Question for this entry: which of the 8 films that contain boron reaches a density of states near the Fermi level of 0.27 states/eV per atom (within 0.01 states/eV per atom)? Each candidate gets its own PBE calculation in Quantum ESPRESSO.

I collected the mean nearest-neighbour distance of the candidates from earlier calculations:

```json
[
  {"candidate": "TiBeB(11-20)", "crystal structure": "P-6m2", "film": "4.9 Å", "mean nearest-neighbour distance (Å)": 1.99},
  {"candidate": "Mn3CrB4(001)", "crystal structure": "–", "film": "8 Å, Cr at the surface", "mean nearest-neighbour distance (Å)": 1.94},
  {"candidate": "MoB4(110)", "crystal structure": "Immm", "film": "7.6 Å", "mean nearest-neighbour distance (Å)": 1.83},
  {"candidate": "NiB(001)", "crystal structure": "Cmcm", "film": "6.0 Å", "mean nearest-neighbour distance (Å)": 1.93},
  {"candidate": "VB2(11-20)", "crystal structure": "P6/mmm", "film": "7.5 Å", "mean nearest-neighbour distance (Å)": 1.90},
  {"candidate": "Mn3BP2(001)", "crystal structure": "–", "film": "9 Å, B at the surface", "mean nearest-neighbour distance (Å)": 2.16},
  {"candidate": "YCo2B2(101)", "crystal structure": "I4/mmm", "film": "10.0 Å", "mean nearest-neighbour distance (Å)": 2.13},
  {"candidate": "Ni2B(101)", "crystal structure": "I4/mcm", "film": "8.1 Å", "mean nearest-neighbour distance (Å)": 2.05}
]
```

I go by a trend among films that contain boron: a larger mean nearest-neighbour distance usually comes with a higher density of states near the Fermi level.

Candidate 1 is NiB(001). Result: 0.36 states/eV per atom.

That is too high, so next is a crystal with a smaller mean nearest-neighbour distance: VB2(11-20), at 1.90 Å. It gives 0.35 states/eV per atom.

Above target. Next candidate: MoB4(110), mean nearest-neighbour distance 1.83 Å, which is smaller. It gives 0.27 states/eV per atom.

That matches 0.27 states/eV per atom within tolerance, so I have my crystal.